**Searching among single layers that contain selenium for a given minimum direct gap**

The task is to find which of 13 single layers that contain selenium has a minimum direct gap of 1.19 eV, within 0.03 eV. The minimum direct gap is calculated for one candidate at a time, with rVV10 in VASP.

From earlier calculations, the mean nearest-neighbour distance of each candidate is already known, and the values are listed below.

| candidate | mean nearest-neighbour distance (Å) |
|---|---|
| Zr2SeS3 | 2.6050 |
| PtSe2 | 2.5629 |
| MoTeSe | 2.6452 |
| Hf2SeS3 | 2.5859 |
| Sn2SeS3 | 2.6446 |
| GeSb2Te3Se | 2.9711 |
| AsSe2 | 2.4266 |
| HfSe2 | 2.7073 |
| WMoSe4 | 2.5739 |
| GeBi2Te2Se2 | 2.9303 |
| Hf4SeS7 | 2.5750 |
| ScSbSe3 | 2.7639 |
| InSbSe3 | 2.8213 |

To decide which candidate to try, we rely on earlier results for single layers that contain selenium, in which those with a larger mean nearest-neighbour distance mostly have a smaller minimum direct gap.

We start with GeSb2Te3Se and obtain a minimum direct gap of 0.73 eV. Since the result is below the target, we turn to a crystal with a smaller mean nearest-neighbour distance, namely HfSe2 (2.7073 Å). It gives 1.46 eV. A linear estimate based on the last two results gives a mean nearest-neighbour distance of about 2.8049 Å, and InSbSe3, with 2.8213 Å, is closest among the remaining candidates. Its result is 1.17 eV. We have therefore found the crystal in question and can stop here.